### Finding a crystal with a given refractive index among crystals that contain gallium

Which of 13 crystals that contain gallium has a refractive index of 2.65, within 0.02? To find out, we calculate the refractive index with PBEsol in Quantum ESPRESSO for one candidate after another. Earlier calculations provide the band gap for all candidates. They are collected here.

```
candidate   structure  band gap (eV)
Li2AlGaTe4        I-4           1.63
Sr2TaGaO6       Fm-3m           3.99
Ga2O3            R-3c           2.70
Al5GaN6          P31m           3.68
Al5GaN6            R3           3.67
ScAlGa2N4       P-42m           2.53
Ga2O3            C2/m           2.23
AlGa3P4          Pmm2           1.47
Al2Ga3InN6       P31m           2.10
GaAl3N4         P-43m           3.30
GaAlN2           C2/m           1.86
GaAlN2         Pmn2_1           2.89
Al2GaBN4         Pmm2           2.64
```

In earlier results for crystals that contain gallium, the refractive index was mostly lower when the band gap was larger. The next candidate is chosen with this in mind. For the first candidate, GaAl3N4, the refractive index comes out as 2.22. Since the value falls short of the target, Al2Ga3InN6 was taken next because of its smaller band gap of 2.10 eV. The result is 2.39. The value lies below the target. The next candidate, AlGa3P4, has a smaller band gap of 1.47 eV and yields 3.17. A straight line through the last two results puts the target at a band gap of about 1.89 eV. Of the remaining candidates, GaAlN2 (C2/m) comes nearest (1.86 eV), and it gives 2.54. A linear estimate from the last two results points to a band gap of about 1.79 eV. The closest candidate left is Li2AlGaTe4, at 1.63 eV. It gives 2.64. So this is the crystal that was looked for, and no further candidates need to be checked.